Biaxial strain in the (001) plane and the density of InP (zinc blende)

We search for the biaxial strain in the (001) plane that brings the density of InP (zinc blende) to 4.561 g/cm³ within 0.007 g/cm³, using GFN1-xTB in tblite. We can run calculations only at -2, -1, 0, +1 and +2 %.

Starting at −1 %, the result is 4.576 g/cm³.
The current result is too high, and stretching a crystal usually lowers its density. The search therefore tries +1 % next and obtains 4.506 g/cm³.
The results at −1 % and +1 % fall on either side of the target, so we run 0 % in between and obtain 4.540 g/cm³.
This search ends without a qualifying setting. The neighbouring settings −1 % and 0 % bracket the target of 4.561 g/cm³, and neither falls within the tolerance. The closest result belongs to −1 %, at 4.576 g/cm³. Linear interpolation between the two results gives about −0.6 % for the target.